**Tuning the lattice parameter a of CeO2 (fluorite) by share of Ce replaced by Hf**

The question is at which share of Ce replaced by Hf the lattice parameter a of CeO2 (fluorite) reaches 5.25 Å, within 0.02 Å. Calculations with PBE in CP2K answer it. The permitted settings are 0, 25, 50, 75 and 100 %. Runs at other settings are not possible.

A first calculation at 100 % yields 5.05 Å. The first setting tried was the outermost one available. The value it produced was too low. Only one direction is left open. The next run uses 75 % and returns 5.16 Å. A linear estimate from the last two runs puts the target near 55 %. The run is made at 50 %, the closest setting. The result is 5.26 Å. This lies within the tolerance, and the search ends.